The aim is to find the strain along [001] under uniaxial stress giving Fe5Co4Ni3Pt2 (P4mm) a volume per atom of 12.080 Å³, accurate to 0.005 Å³. Each run is a PBE calculation in VASP 6.6.1. We can run calculations at -3, -1.5, 0, +1.5 and +3 % and at no other settings.

A first calculation at 0 % yields 12.055 Å³. The current value is too low. It is known that stretching a crystal usually gives it more volume, so +1.5 % is the sensible next step. The run at +1.5 % gives 12.083 Å³. That is close enough to the target of 12.080 Å³, and the search stops after two runs.